The task is to find which of 8 lead-doped crystals that contain nitrogen has a maximum gap near the Fermi level of 0.29 eV, within 0.07 eV. The maximum gap near the Fermi level is calculated for one candidate at a time, with r2SCAN+rVV10 in the unnamed plane-wave code. Each candidate has already had its change in volume per atom calculated, and these earlier results are summarised below.

\begin{tabular}{lrrr}
\hline
candidate & crystal structure & defect & change in volume (\%) \\
\hline
BN & P6\_3/mmc & Pb-doped, cell of 48 atoms & 30.315 \\
ScAlInN3 & P-3m1 & Pb-doped, cell of 48 atoms & 1.796 \\
AlGa5N6 & P3m1 & Pb-doped, cell of 48 atoms & 2.496 \\
GaIn5N6 & P31m & Pb-doped, cell of 36 atoms & 1.247 \\
AlBN2 & Pmc2\_1 & Pb-doped, cell of 32 atoms & 4.631 \\
GaN & zinc blende & Pb-doped, cell of 54 atoms & 2.274 \\
YScGaN3 & P3m1 & Pb-doped, cell of 24 atoms & 3.182 \\
Zn2GaNO2 & Cmc2\_1 & Pb-doped, cell of 36 atoms & 3.168 \\
\hline
\end{tabular}

Among lead-doped crystals that contain nitrogen, a larger change in volume per atom has mostly gone together with a larger maximum gap near the Fermi level in earlier results. This trend, which we apply only within lead-doped crystals that contain nitrogen, guides our choice.

The search starts with Pb-doped Zn2GaNO2, for which the result is 0.59 eV. That is too high, so the next candidate should have a smaller change in volume per atom: Pb-doped ScAlInN3, with 1.796 %, which gives 0.53 eV. Since the result is above the target, we turn to a crystal with a smaller change in volume per atom, namely Pb-doped GaIn5N6 (1.247 %). It gives 0.35 eV. Pb-doped GaIn5N6 meets the target of 0.29 eV with 0.35 eV, after three runs.